The aim here is a volume per atom of 29.74 Å³ for LaSb2 (Cmce), accurate to 0.06 Å³, and the setting to vary is the biaxial strain in the (001) plane. All runs use PBEsol in VASP 6.6.1. We should keep in mind that runs can only be made at the following settings: -2.4, -1.2, 0, +1.2 and +2.4 %.

A first run at 0 % yields 29.49 Å³. The value so far is too low. Since stretching a crystal usually gives it more volume, the next setting should lie on the side this indicates, and so we take +2.4 %, which gives 30.04 Å³. A linear estimate from the last two runs puts the target at roughly +1.1 %. The nearest setting is +1.2 %, which gives 29.73 Å³. The result is close enough to the target of 29.74 Å³, and no further runs are needed.

It helps to have the runs side by side, so here they are in the order in which they were performed.

\begin{tabular}{lr}
\hline
strain (\%) & volume per atom (Å³) \\
\hline
0 & 29.49 \\
2.4 & 30.04 \\
1.2 & 29.73 \\
\hline
\end{tabular}